Our goal is a crystal with a maximum atomic spin moment of 2.58 μB, within 0.10 μB, chosen from 15 crystals that contain arsenic. The calculations use PBE in GPAW 26.7.0, and we run them for one candidate at a time. The atomic positions and cell shapes come from an earlier relaxation with PBEsol.

Here are the candidates together with their densities of states near the Fermi level, taken from earlier calculations.

| candidate | structure | DOS within 0.2 eV of the Fermi level (states/eV per atom) |
|---|---|---|
| CaCoNiAs2 | I-4m2 | 0.7 |
| Ce2AsO2 | I4/mmm | 1.8 |
| CsFe2SiAs | I4mm | 0.8 |
| CaMnFeAs2 | I-4m2 | 0.6 |
| Mn2AgAuAs2 | P-4m2 | 0.4 |
| Mn2Cu2SbAs | P4mm | 0.4 |
| KCrAs | P4/nmm | 0.8 |
| Fe2As | P4/nmm | 1.0 |
| CrNiAs | P-62m | 0.5 |
| LiMnAs | P4/nmm | 0.4 |
| MnCrAsP | P3m1 | 0.8 |
| Mn2Au2SbAs | P4mm | 0.5 |
| CoAuAs | P-62m | 1.0 |
| MnNiAs | Pmm2 | 0.5 |
| Fe2AsCl | P-6m2 | 0.9 |

Among crystals that contain arsenic, a higher density of states near the Fermi level mostly goes together with a smaller maximum atomic spin moment, as earlier results show. This gives us a useful hint for choosing the next candidate.

We start with CoAuAs, whose maximum atomic spin moment comes out as 0.96 μB. Since the value is too low, a crystal with a lower density of states near the Fermi level is chosen next. This is Mn2AgAuAs2, with 0.4 states/eV per atom, and it gives 3.42 μB. A straight line through the last two results puts the target at a density of states near the Fermi level of about 0.6 states/eV per atom. Of the candidates left, CaMnFeAs2 comes nearest, with 0.6 states/eV per atom, and it gives 2.09 μB. Too low. So the next pick has a lower density of states near the Fermi level. CrNiAs, with 0.5 states/eV per atom, gives 2.58 μB. That is within the tolerance, which means we have found the crystal we wanted.